We look for a Young's modulus of 86.72 GPa, within 2.00 GPa, among 10 crystals that contain selenium. The Young's modulus is calculated with PBEsol+D3(BJ) in GPAW 26.7.0, one candidate at a time.

First, the volume per atom of every candidate. Earlier calculations give these values:

```
candidate           volume per atom (Å³)
Li2Ga2TeSe3 (C2)                    23.6
Al2Se2BrCl (Pmm2)                   21.3
BeCdSeS (P3m1)                      19.8
Hg2SeS (P-4m2)                      26.5
MgZnSe2 (P-6m2)                     22.3
Zn4SeS3 (P-43m)                     19.4
Se3S (Im-3m)                        19.7
ZnSe (zinc blende)                  21.7
Cd2SeS (P-4m2)                      25.5
GaInSe2 (P4/mmm)                    21.5
```

Earlier results for crystals that contain selenium show that those with a larger volume per atom mostly have a lower Young's modulus. We use this to guide the choice. We start with BeCdSeS. The result is 70.49 GPa. That is too low. So next we pick a crystal with a smaller volume per atom: Zn4SeS3, at 19.4 Å³. It gives 86.84 GPa. So the search ends here, after two runs. This is the crystal we wanted.